BN (P-6m2): finding the strain along [1-100] under uniaxial stress that gives the wanted minimum direct gap

This page records a search for the strain along [1-100] under uniaxial stress that brings the minimum direct gap of BN (P-6m2) to 5.316 eV (tolerance 0.007 eV), using HLE16 in VASP. Before these calculations, the structures had been relaxed with r2SCAN+rVV10. The only settings available for runs are 0, +1, +2 and +3 %.

I started at 0 %, which gives 5.338 eV. The next run uses +1 % and gives 5.301 eV. I chose it because the first run, made at the extreme setting, gave a result that was too high, so only settings on one side were left. I stopped here without a setting that works. The neighbours 0 % and +1 % give results on either side of 5.316 eV, and neither falls within the tolerance. +1 % comes closest with 5.301 eV. Interpolating linearly between them gives about +0.6 %.